Among 10 crystals of space group I4/mmm, we look for one whose density comes to 4.671 g/cm³, with a tolerance of 0.200 g/cm³. We compute the density candidate by candidate, using PBEsol in VASP.

Each candidate comes with a known mean atomic mass, listed in the table below.

```
candidate   mean atomic mass (u)
NaYBi                        107
Mg2CuCl2O2                    31
CeNi2Si2                      63
K2PdBr4                       72
Al4Ni                         33
Hg4CI4                       147
HoIr2Sn2                     157
Sc2AlInN4                     36
YSc2InN4                      44
Al4NiRu                       45
```

Earlier results show a trend for crystals of space group I4/mmm. When their mean atomic mass is higher, their density is mostly higher as well, so I let this guide the choice. The first candidate is Mg2CuCl2O2, and its density is 3.471 g/cm³. Since the last value is too low, the next candidate is Al4NiRu, with a higher mean atomic mass of 45 u. We obtain 4.673 g/cm³. The search stops here, after two runs, because this crystal meets the target closely enough.